ZnFeCoSi (F-43m): setting the mean nearest-neighbour distance by pressure

Goal: find the pressure at which ZnFeCoSi (F-43m) has a mean nearest-neighbour distance of 2.4635 Å within 0.0020 Å, using SCAN calculations in VASP 6.6.1. At settings other than 0, 3, 6 and 9 GPa, no runs can be done.

The search begins at 0 GPa, with a result of 2.4776 Å. So far the result is too high. Because pressure usually brings the atoms closer together, the search turns to 3 GPa. The run there gives 2.4634 Å. This falls within the tolerance, so the search for 2.4635 Å ends with two runs. Between the runs, an interpolation places exactly 2.4635 Å at about 2.98 GPa.